At which share of O replaced by S does the band gap of SnPbO2 (single layer) reach 1.2 eV, within 0.1 eV? We answer this with PBE calculations in Quantum ESPRESSO. Runs can be performed at 0, 25, 75 and 100 %, but not at any intermediate setting.

Our first run is at 25 % and gives 1.9 eV.

That is above the target. A second run, at 75 %, gives 1.8 eV and shows the direction.

The last step went the right way but not far enough, so we go on to 100 %, which gives 1.2 eV.

The result falls within the tolerance, and no further runs are needed.